### Finding the share of Ga replaced by Al at which Ga5SbP4 (Imm2) reaches a target lattice parameter b

Calculations at the GFN1-xTB level in tblite 0.8.0 were used to locate the share of Ga replaced by Al at which Ga5SbP4 (Imm2) attains a lattice parameter b of 19.812 Å, to within 0.020 Å. Runs can be carried out only at 0, 20, 60, 80 and 100 %, with no intermediate settings.

The first run, at 20 %, gives 20.162 Å. Being too high, this value called for a second run to establish the direction, and at 80 % we find 19.876 Å. According to a linear estimate from the last two runs, the target is reached at about 93 %. At 100 %, the closest available setting, we find 19.801 Å. The value is within the tolerance, which ends the search.